### Biaxial strain in the (100) plane needed for a chosen density in ScAl3O6 (Cm)

We look for the biaxial strain in the (100) plane at which ScAl3O6 (Cm) has a density of 3.48 g/cm³, within 0.01 g/cm³. The runs use PBEsol in GPAW. The available settings are 0, +1.2, +2.4 and +3.6 %. No other settings can be run.

At 0 %, the first run gives 3.56 g/cm³. The value so far is too high. Since stretching a crystal usually lowers its density, the next setting is +2.4 %. It gives 3.48 g/cm³. This lies within the tolerance of the target. The search took two runs.